Finding the biaxial strain in the (001) plane that gives Sc2AlN3 (Immm) a chosen in-plane stress

At what biaxial strain in the (001) plane does Sc2AlN3 (Immm) reach an in-plane stress of -17.90 GPa, to within 2.00 GPa? Calculations with r2SCAN in VASP 6.6.1 answer this. The set of possible runs is fixed: -3, -1.5, +1.5 and +3 %.

Starting at +3 %, the result is 14.14 GPa. The current value is too high. It is known that more stretching needs more tensile stress, so +1.5 % is the sensible next step. The run at +1.5 % gives 7.43 GPa.

From a straight line through the last two runs, the target should lie near -4.2 %. A run at -3 %, the nearest setting on offer, gives -17.14 GPa. The result lies within the tolerance, which ends the search after three runs.